Which of 11 crystals of space group P3 has a density of 2.297 g/cm³, within 0.300 g/cm³? We answer this one candidate at a time. Each calculation uses PBE in GPAW 26.7.0. The mean atomic mass is known for all candidates. The table gives it.

| candidate | mean atomic mass (u) |
|---|---|
| K3SO2 | 30.2 |
| ZrSi2GeO8 | 29.0 |
| Ta3VCr2C6 | 64.2 |
| Ta3NbV2N6 | 68.5 |
| Si2GeCO8 | 22.4 |
| Si5Ge7 | 54.1 |
| Ge7Sn5 | 91.8 |
| Hf3W2MoN6 | 90.3 |
| Si9SnC2 | 33.0 |
| Si3Sn | 50.7 |
| HfSi3O8 | 32.6 |

The choice rests on earlier results for crystals of space group P3. There, a higher mean atomic mass mostly comes with a higher density.

1. Si3Sn is calculated first. Its density is 3.545 g/cm³.
2. This is too high. So a crystal with a lower mean atomic mass comes next. That is Si9SnC2, with a mean atomic mass of 33.0 u. It gives 3.130 g/cm³.
3. Too high. The next candidate needs a lower mean atomic mass. We take ZrSi2GeO8, at 29.0 u. The result is 2.494 g/cm³.

The search ends with ZrSi2GeO8. Its value, 2.494 g/cm³, meets the target. It took three runs.